This search determines the share of Br replaced by I that gives Li4H8Br3ClO4 (Pm) a mean nearest-neighbour distance of 1.4685 Å within 0.0030 Å. Each run is a PBEsol calculation in VASP. The available settings are limited to 0, 33.3, 66.7 and 100 %.

At 0 %, the first calculation gives 1.4515 Å.

Starting from an extreme setting gave a value that is too low. That leaves settings on one side only, and the next run, with 33.3 %, gives 1.4675 Å. With this result the target of 1.4685 Å is met within the tolerance, after two runs in total.